### Searching among crystals of space group P-62m that contain germanium for a given elastic constant C12

Among 12 crystals of space group P-62m that contain germanium, we seek one whose elastic constant C12 is 115.8 GPa, to within 5.0 GPa. Each candidate is calculated in turn with PBEsol, using the unnamed code. For each candidate, the formation energy has already been calculated. The table gives these values.

```
candidate    formation energy (eV/atom)
Zr6GeBi2                        −0.5704
Fe6Ge2C                         −0.0828
TiTaGe                          −0.5369
AlFe6Ge2                        −0.0993
Ti3Ta3SiGe2                     −0.5862
TiWGe                           −0.3126
ZrTiGe                          −0.8263
W6Si2Ge                          0.0380
TiVGe                           −0.4041
TiNiGe                          −0.7205
Zr3Ti3SiGe2                     −0.8534
TiRuGe                          −0.6670
```

Since earlier results for crystals of space group P-62m that contain germanium show that a higher formation energy mostly accompanies a higher elastic constant C12, we let the formation energy guide the choice. For TiVGe, the first candidate, the elastic constant C12 is found to be 130.4 GPa. The result exceeds the target. We therefore turn to TiTaGe, whose formation energy is lower at −0.5369 eV/atom, and obtain 119.3 GPa. The value is within the tolerance of the target, and this crystal is the one sought.